This entry records a search among 12 crystals of four elements for one with a transverse speed of sound of 2.2 km/s, within 0.1 km/s. Candidates are calculated one after another with PET-OMAD-S, using UPET 0.3.1. Earlier calculations give the following mean nearest-neighbour distance for the candidates:

| candidate | mean nearest-neighbour distance (Å) |
|---|---|
| HfTaNbC3 (I4mm) | 2.2180 |
| Nb2PtIrMo4 (Pm) | 2.5615 |
| Hf3WSi5Ge3 (P2) | 2.6228 |
| Ti2VPd3Ge3 (Amm2) | 2.5232 |
| GeSn2TeSe3 (Cm) | 2.7751 |
| Zr2Hf2CN3 (C2/m) | 2.2601 |
| PdPt3Si2Ge2 (Pm) | 2.4387 |
| Al5GaPN5 (P3m1) | 1.9397 |
| Zn4TeSe2S (P3m1) | 2.4220 |
| Ta2WCN2 (Pm) | 2.0780 |
| YScAl4N6 (Cm) | 1.9348 |
| Nb2WMoSi8 (Cmm2) | 2.6214 |

Earlier results for crystals of four elements show that those with a larger mean nearest-neighbour distance mostly have a lower transverse speed of sound, which guides the choice of candidate.

The first candidate is Ta2WCN2, with a transverse speed of sound of 3.4 km/s. This is too high, so a crystal with a larger mean nearest-neighbour distance is tried next: Zn4TeSe2S, whose mean nearest-neighbour distance is 2.4220 Å. It gives 2.2 km/s. This crystal is therefore the one that was looked for, and no further candidates need checking.